The task: among 12 crystals that contain arsenic, find one with a band gap of 2.88 eV, within 0.07 eV. Each candidate takes a PBE0 calculation in VASP 6.6.1, run one after another. The structures themselves were relaxed with PBEsol, not with the method used for the values. Each candidate's mean atomic mass is already available:

| candidate | structure | mean atomic mass (u) |
|---|---|---|
| Al3SbAs2 | Imm2 | 59 |
| Ga3SbAs2 | I-4m2 | 80 |
| Ga6Sb3AsP2 | Pmm2 | 77 |
| Ga3In3Sb2As4 | Cm | 91 |
| As2O3 | Pccn | 40 |
| AlGaInAs3 | Pmm2 | 73 |
| Ga3AsPN | P2_1 | 55 |
| Al2Ga3As3P2 | Cm | 55 |
| CaMgAsI | Pmm2 | 67 |
| GaIn2As3 | I-4m2 | 87 |
| Ga6SbAsP4 | Cm | 62 |
| MgCdSi2As4 | I-4 | 62 |

Earlier results show a rule for crystals that contain arsenic: if the mean atomic mass is higher, the band gap is mostly smaller. The choice follows this rule. First comes Ga3In3Sb2As4: 0.96 eV. That is too low, so the next crystal should have a lower mean atomic mass: MgCdSi2As4, with 62 u. It gives 2.55 eV. The result is below the target, so we move to a lower mean atomic mass. The crystal Ga3AsPN, at 55 u, gives 2.89 eV. That is close enough to the target of 2.88 eV, so this crystal is the answer.